### Searching sulfur vacancies for a chosen defect formation energy

The question is which of 10 sulfur vacancies reaches a defect formation energy of 2.26 eV, to within 0.08 eV. Each candidate is calculated separately with PBE+D3(BJ), using VASP.

Each candidate's maximum shift of a host atom is known from earlier calculations. The values are:

```
candidate	crystal structure	defect	max. shift of a host atom (Å)
ZrHfTeS3	P3m1	S vacancy (site 2 of 3), cell of 23 atoms	0.04
WMoS4	P-6m2	S vacancy (next to 3 W), cell of 23 atoms	0.05
TiMoSe2S2	P3m1	S vacancy (next to 3 Ti), cell of 23 atoms	0.59
Sn3SeS5	P3m1	S vacancy (site 5 of 5), cell of 35 atoms	0.69
W2Mo2Se5S3	Pm	S vacancy (site 1 of 3), cell of 23 atoms	0.11
MoS2	P6_3/mmc	S vacancy, +1.5% biaxial strain in the (0001) plane, cell of 23 atoms	0.04
TiSnSeS3	P3m1	S vacancy (site 2 of 3), +1.6% biaxial strain in the (0001) plane, cell of 23 atoms	0.30
BiSbS3	Cm	S vacancy (next to 2 Sb), cell of 29 atoms	0.14
Al2SeS	R3m	S vacancy, cell of 27 atoms	0.27
TiSnTe2S2	P3m1	S vacancy (next to 3 Ti), cell of 23 atoms	0.33
```

For sulfur vacancies, earlier results give a useful rule: when the maximum shift of a host atom is larger, the defect formation energy is mostly lower. The choice below follows this rule. The first candidate is the S vacancy in TiSnTe2S2. Its defect formation energy comes out as 3.59 eV. Too high. Following the rule of thumb, we pick the S vacancy in Sn3SeS5, with a larger maximum shift of a host atom of 0.69 Å. The result is 1.78 eV. From the last two results, a straight line points to a maximum shift of a host atom near 0.59 Å. The S vacancy in TiMoSe2S2 is nearest among those left, with 0.59 Å, and gives 2.29 eV. This crystal meets the target of 2.26 eV within the tolerance. The search ends here, after three runs.